The aim is to find, among 9 point defects in crystals that contain silicon, one with a maximum gap near the Fermi level of 2.633 eV to within 0.070 eV. Candidates are calculated one after another using r2SCANh in the unnamed code. The following table lists the distance to the site's neighbours of each candidate, known from earlier calculations.

| candidate | crystal structure | defect | mean distance to neighbours (Å) |
|---|---|---|---|
| Si2N2O | Cmc2_1 | W-doped, cell of 60 atoms | 1.9414 |
| BaSi2 | Pnma | 3.12% Cl | 3.1403 |
| Sr3SiO | Pnma | S-doped, cell of 40 atoms | 2.7998 |
| ZnAg2SiO4 | Pc | Hg-doped, cell of 32 atoms | 2.2161 |
| SiO2 | I-42d | 12.5% Li | 1.8579 |
| Si3N4 | P6_3/m | 4.17% Nb | 1.9727 |
| WSi2 | P6_222 | Ge-doped, cell of 27 atoms | 2.6372 |
| SiC | zinc blende | S-doped, cell of 54 atoms | 2.1967 |
| ZnCu2SiSe4 | Pmn2_1 | 25% Cd | 2.6361 |

Guided by earlier results for point defects in crystals that contain silicon, in which a larger distance to the site's neighbours mostly came with a smaller maximum gap near the Fermi level, the search picks its candidates accordingly. For the first candidate, BaSi2 with 3.12% Cl, the maximum gap near the Fermi level comes out as 0.999 eV. This is too low, so a crystal with a smaller distance to the site's neighbours comes next: ZnCu2SiSe4 with 25% Cd, whose distance to the site's neighbours is 2.6361 Å. It gives 1.587 eV. The value is below the target. Moving to a smaller distance to the site's neighbours, the search turns to Hg-doped ZnAg2SiO4 (2.2161 Å), which gives 1.571 eV. The rule of thumb fails for Hg-doped ZnAg2SiO4, whose result moved away from the target, indicating that the distance to the site's neighbours does not account for everything. More candidates follow. A smaller distance to the site's neighbours is needed after this low result, and W-doped Si2N2O, at 1.9414 Å, is calculated next, giving 2.647 eV. The result matches the target of 2.633 eV within the tolerance, so this is the crystal that was looked for.